On the strain along [100] under uniaxial stress at which Al4CoIr (Cmmm) attains a prescribed uniaxial stress

To find the strain along [100] under uniaxial stress that brings the uniaxial stress of Al4CoIr (Cmmm) to 5.0 GPa within 0.5 GPa, a series of PBEsol calculations was run in Quantum ESPRESSO. Calculations are, however, available only at -1.5, -0.75, +0.75 and +1.5 %, so the answer must be drawn from these settings alone.

At -0.75 %, the calculation yields -2.5 GPa.

+1.5 % is the setting taken next. The reasoning is straightforward: the value is at present too low, and more stretching needs more tensile stress. At +1.5 % the calculation gives 4.7 GPa. The result lies within the tolerance, so no further runs are needed.